Calculations with MEAM in LAMMPS 22 Jul 2025 are used to find the thickness of a film with (001) faces that brings the mean nearest-neighbour distance of Pt (fcc) to 2.7054 Å, within 0.0030 Å. Calculations can be done at 4, 9.9, 15.9 and 21.8 Å and at no other setting.

Starting at 9.9 Å, the result is 2.7449 Å. Too high as it stands, the result leaves the direction open, so a second run is made at 21.8 Å, giving 2.7585 Å. Moving the other way, since the last step led away from the target, the next run at 4 Å gives 2.7037 Å. This agrees with 2.7054 Å to within the tolerance, and the search is complete.